This workflow looks for the biaxial strain in the (0001) plane that brings the band gap of ScGe2SbTe5 (P3m1) to 0.35 eV, allowing a deviation of 0.01 eV, and answers the question with rev-vdW-DF2 calculations in VASP 6.6.1. No runs can be made between the listed settings, which are 0, +1, +2 and +3 %.

Starting at 0 %, the workflow obtains 0.41 eV. With the starting setting at the edge of what is available and its result above the target, the search can only proceed in one direction. It moves to +1 %, where the calculation returns 0.38 eV. Following a straight line through the previous two runs, the target should lie near +2.0 %. The nearest setting that can be used is +2 %, and it yields 0.35 eV. The value is close enough to the target, and the workflow ends the search at this point.